Aim: to find the strain along [100] under uniaxial stress at which the mean nearest-neighbour distance of BaTiO3 (P4mm) reaches 2.090 Å, within 0.001 Å. Method: SevenNet-l3i5 calculations in SevenNet. No setting other than -2, -1, 0, +1 and +2 % can be used in the runs.

The first run is made at +2 % and gives 2.105 Å. At this stage the result is too high, and stretching a crystal usually moves its atoms apart. Setting 0 % is therefore run next. It gives 2.099 Å.

Estimate (straight line through the last two runs): about −3.0 %. Next run at −2 %, nearest available. Result: 2.090 Å. That lies within the tolerance, and no further runs are needed.